You wanted to know at which pressure MgAg (CsCl type) has a Fermi velocity of 13.274 ×10⁵ m/s, to within 0.010 ×10⁵ m/s. I ran PBE in FLEUR MaX-R8.1 at several settings to find out. All structures had been relaxed beforehand with PBEsol. The setup allows runs at 0, 2, 4, 6 and 8 GPa, but not at any other setting.

At 6 GPa, the first result was 13.437 ×10⁵ m/s. Too high, but with only one run I couldn't tell which way to move. A second run at 2 GPa gave 13.327 ×10⁵ m/s.

The last two runs, joined by a straight line, point to roughly 0.1 GPa. I used 0 GPa, the closest available, and it gave 13.268 ×10⁵ m/s. This lands close enough to the target of 13.274 ×10⁵ m/s, and the search ended after three runs.